Finding the thickness of a film with (11-20) faces that gives GaInSb2 (P3m1) the wanted mean nearest-neighbour distance

This search concerns GaInSb2 (P3m1). We want the thickness of a film with (11-20) faces at which its mean nearest-neighbour distance is 2.6805 Å, within 0.0004 Å. All runs use PET-MAD-S 1.6+D3(BJ) in UPET. Pick the setting from this list: 4.5, 6.7, 8.9 and 11.1 Å. Other values cannot be run.

The first run is at 4.5 Å. It gives 2.6510 Å.

The result of the first run, at an end setting, is too low. This leaves settings on one side only. So 6.7 Å is the next choice. It gives 2.6782 Å.

That was the right direction, but we are not there yet. Next we run at 11.1 Å. It gives 2.6818 Å.

The target lies between the results at 6.7 Å and 11.1 Å. So we try 8.9 Å, which lies between them. The result is 2.6807 Å.

The result is within the tolerance. The search is done.